The aim is to find which of 9 crystals that contain zinc has an effective hole mass of 0.232 mₑ within 0.020 mₑ. Calculations with r2SCAN in GPAW 26.7.0 treat the candidates one after the other.

For each candidate, the minimum direct gap is known from earlier calculations, as the following table shows.

| candidate | minimum direct gap (eV) |
|---|---|
| CdZnS2 (P-4m2) | 1.92 |
| ZnSnO3 (R3c) | 1.98 |
| Zn2BeHg3Te6 (Cm) | 0.60 |
| MgZn3O4 (Cm) | 1.82 |
| ZnBeSe2 (R3m) | 2.92 |
| Zn7HgTe7Se (Pm) | 1.01 |
| Mg2ZnCdSeS3 (Cm) | 2.60 |
| MgZn4CdO6 (Cm) | 1.11 |
| Zn4Te3S (Cm) | 1.13 |

We select candidates using earlier results for crystals that contain zinc, in which a larger minimum direct gap mostly accompanies a larger effective hole mass.

Our first calculation, for MgZn3O4, gives 0.825 mₑ. To bring the value down, we move to MgZn4CdO6, which has a smaller minimum direct gap (1.11 eV). Its result is 0.630 mₑ. Since the result is too high, the next candidate has a smaller minimum direct gap. Zn2BeHg3Te6 (0.60 eV) gives 0.149 mₑ. This is too low, so we turn to a crystal with a larger minimum direct gap: Zn7HgTe7Se, with a minimum direct gap of 1.01 eV, gives 0.274 mₑ. After four runs, we close the search without a suitable crystal. To meet the target of 0.232 mₑ, the crystal needs a minimum direct gap between 0.60 eV and 1.01 eV according to the data and the search rule. No remaining candidate falls in this interval, and Zn7HgTe7Se comes closest at 0.274 mₑ.